We search 14 zinc-doped crystals that contain phosphorus for a maximum gap near the Fermi level of 1.47 eV, allowing 0.05 eV either way. One candidate at a time, the maximum gap near the Fermi level is calculated with PBE in VASP 6.6.1.

Earlier calculations give us a starting point: the change in volume per atom of each candidate, shown in the table below.

```
candidate	crystal structure	defect	change in volume (%)
AlInP2	R3m	Zn-doped, cell of 28 atoms	-2.00
Al5As4P	R3m	Zn-doped, cell of 30 atoms	-0.10
Al4As3P	P-43m	Zn-doped, cell of 32 atoms	-0.08
Al5In2P7	R3m	Zn-doped, cell of 42 atoms	-0.18
AlGa5As2P4	P3m1	Zn-doped, cell of 36 atoms	-0.33
AlP	zinc blende	Zn-doped, cell of 32 atoms	-0.10
Al3In3As5P	P3m1	Zn-doped, cell of 36 atoms	-0.27
Ga2BP3	Pm	Zn-doped, cell of 24 atoms	-0.75
AlGaIn2P4	R3m	Zn-doped, cell of 32 atoms	-0.27
Li3PSe4	I-42m	Zn-doped, cell of 32 atoms	0.18
Al7As4P3	C2	Zn-doped, cell of 28 atoms	-0.06
GaBP2	P-4m2	Zn-doped, cell of 32 atoms	-0.57
AlGa2P3	P3m1	Zn-doped, cell of 24 atoms	-0.30
Al3Ga3AsP5	Cm	Zn-doped, cell of 24 atoms	-0.27
```

When choosing among zinc-doped crystals that contain phosphorus, it helps that a larger change in volume per atom has mostly gone with a larger maximum gap near the Fermi level in earlier results for such crystals. We let this guide the search. The first candidate is Zn-doped Ga2BP3, and its maximum gap near the Fermi level comes out at 0.49 eV. Too low. The next candidate should have a larger change in volume per atom, so we pick Zn-doped Al7As4P3, with −0.06 %, and get 1.44 eV. With that, this crystal meets the target of 1.47 eV, and no further candidates need checking.